Which of these 11 films that contain indium has an ionisation energy of 5.27 eV, to within 0.04 eV? To find out, we calculate the ionisation energy for one candidate at a time, using PBE+D3(BJ) in Quantum ESPRESSO. These calculations did not relax the structures themselves. The structures had already been relaxed with PBEsol.

Earlier calculations give us the band gap of every candidate. These values are collected in the following table.

```
candidate          crystal structure                    film  band gap (eV)
InN(10-10)                  wurtzite                  12.3 Å           0.21
InAlN2(11-20)                   P3m1                   9.9 Å           1.04
In2SbAs(110)                       –  9 Å, Sb at the surface           0.64
InAs(110)                          –  9 Å, As at the surface           0.86
GaInP2(100)                   Pmn2_1                  10.0 Å           1.09
AlIn2Sb2As(11-20)               P3m1                  11.1 Å           0.72
In3As2N(100)                    Imm2                   8.0 Å           0.78
In2O3(0001)                     R-3c                   4.9 Å           1.23
InAgTeS(11-20)                   R3m                   4.0 Å           2.53
InSb(110)                zinc blende                  13.9 Å           0.56
In2AsP(11-20)                    R3m                   8.5 Å           1.08
```

Earlier results for films that contain indium show that those with a larger band gap mostly have a higher ionisation energy as well. We can use this to guide our choice among the candidates.

We start with InN(10-10), whose ionisation energy comes out as 5.10 eV. Since the value is too low, a crystal with a larger band gap is chosen next. This is InSb(110), with 0.56 eV, and it gives 4.48 eV. The result for InSb(110) moved away from the target, against the rule of thumb. So the band gap is not all that matters here. We continue the search. Since the value is too low, a crystal with a larger band gap is chosen next. This is GaInP2(100), with 1.09 eV, and it gives 5.25 eV. This matches the target of 5.27 eV, so this crystal is the one we were looking for. The search took three runs.